# Finding the biaxial strain in its plane that gives Al6Se5S (single layer) a set ionisation energy

Task: find the biaxial strain in its plane at which Al6Se5S (single layer) has an ionisation energy of 6.481 eV ± 0.005 eV, using HSEsol in VASP 6.6.1. The calculations use structures relaxed previously with PBEsol. Calculations are limited to the settings 0, +0.5, +1 and +2 %.

The run at 0 % comes first and returns 6.527 eV. Since the first run, at an extreme setting, came out too high, the search can only move in one direction. +0.5 % is next and yields 6.503 eV.

A linear estimate based on the last two runs gives about +0.96 %. The closest setting available is +1 %, with 6.479 eV. At +1 % the result, 6.479 eV, is close enough to 6.481 eV. The search took three runs.